## Finding the pressure that sets the mean nearest-neighbour distance of ZnIn2SnO6 (P-6m2)

At what pressure does the mean nearest-neighbour distance of ZnIn2SnO6 (P-6m2) reach 2.0203 Å, to within 0.0009 Å? We answer this with calculations using PBEsol in the unnamed plane-wave code. The calculations can be carried out only at the following settings: 0, 1.5, 3 and 4.5 GPa.

At 0 GPa the calculation gives 2.0382 Å. As the current value is too high and pressure usually brings the atoms closer together, the search moves to 1.5 GPa. This gives 2.0320 Å. From a linear estimate, about 4.3 GPa should hit the target. The closest available setting is 4.5 GPa, and its result is 2.0204 Å. That result is close enough to the target of 2.0203 Å, and the search ends after three runs.